Calculations with rev-vdW-DF2, run in VASP, are used to find the share of I replaced by Br that gives WAsI (Pm) a mean nearest-neighbour distance of 2.6453 Å within 0.0040 Å. Calculations are possible at 0, 25, 50, 75 and 100 % and at no other settings.

Starting at 75 %, the result is 2.5982 Å. Too low. With one run only, the direction is unclear, and a second run at 50 % is made. It yields 2.6202 Å. The last two runs, joined by a straight line, point to about 21 %. At 25 %, the nearest setting available, the result is 2.6387 Å. The direction was correct but the distance insufficient, so 0 % is tried next. It yields 2.6563 Å. The settings 0 % and 25 % are adjacent, and the target, 2.6453 Å, falls between their results. Neither lies within the tolerance, so the search ends without a match. The nearest result is that of 25 %, 2.6387 Å. Linear interpolation places the target at about 16 %.